Screening crystals that contain selenium for a target band gap

We have 13 crystals that contain selenium and want one with a band gap of 1.427 eV, allowing 0.070 eV. Calculations with GLLB-SC in GPAW 26.7.0 are made for one candidate at a time. The atomic positions and cell shapes come from an earlier relaxation with HSE06.

The following table gives the mean atomic mass of all candidates, known before the search begins.

\begin{tabular}{lr}
\hline
candidate & mean atomic mass (u) \\
\hline
ZnHgPbSe3 (P3m1) & 118.3 \\
Mg2SeS (P-4m2) & 39.9 \\
CdPb2SeS2 (P-3m1) & 111.7 \\
MgCd2HgSe4 (I-42m) & 95.7 \\
MgZnPbSe3 (P3m1) & 89.0 \\
ScCuSe2 (R-3m) & 66.6 \\
SrCuSeF (P4/nmm) & 62.3 \\
Ga2SiSe (I-42d) & 61.6 \\
ZnSnPbSe3 (P3m1) & 104.7 \\
AlAgSe2 (I-42d) & 73.2 \\
GaCuSe2 (I-42d) & 72.8 \\
CdSe (wurtzite) & 95.7 \\
CuBSe2 (I-42d) & 58.1 \\
\hline
\end{tabular}

Among crystals that contain selenium, a higher mean atomic mass has mostly gone together with a smaller band gap in earlier results, and this guides our choice.

We begin with MgZnPbSe3, for which the calculation gives 2.413 eV.

Since we are above the target, we choose a crystal with a higher mean atomic mass. CdPb2SeS2, at 111.7 u, gives 1.322 eV.

By a straight-line estimate, we want a mean atomic mass of about 109.5 u. The remaining candidate closest to this is ZnSnPbSe3, at 104.7 u, and it gives 1.465 eV.

This is the crystal we were looking for, and the search ends here after three runs.